For HfS2 (single layer), I want to know at which share of S replaced by Se the ionisation energy equals 6.067 eV to within 0.020 eV. I run VASP with HSE06 at a series of settings to find out. For the structures I used geometries previously relaxed with LDA. I have set up calculations at 0, 12.5, 62.5, 75 and 100 % only. Settings between these values are not possible.

At 100 % I get 5.913 eV. First run: extreme setting, value too low. Remaining settings lie on one side. Run at 62.5 % gives 6.113 eV. On a linear estimate through the last two runs, the target lies at about 71 %. I used 75 %, the nearest available, and obtained 6.065 eV. This meets the target within the tolerance, so I concluded the search after three runs.